**Finding the biaxial strain in the (0001) plane that gives Mg4SiGeO8 (P3m1) the volume per atom we want**

We now use VASP and PBE to find out at what biaxial strain in the (0001) plane the volume per atom of Mg4SiGeO8 (P3m1) comes to 10.80 Å³, allowing a tolerance of 0.04 Å³. Runs are possible at -1.5, 0, +1.5 and +3 %, and at no other settings in between or beyond these.

We begin at 0 %, which gives 11.06 Å³.

At the moment the value is too high. It helps to recall that stretching a crystal usually gives it more volume. Following this, we choose -1.5 %, and the result is 10.79 Å³. The result is close enough to the target value of 10.80 Å³, so no further runs are needed.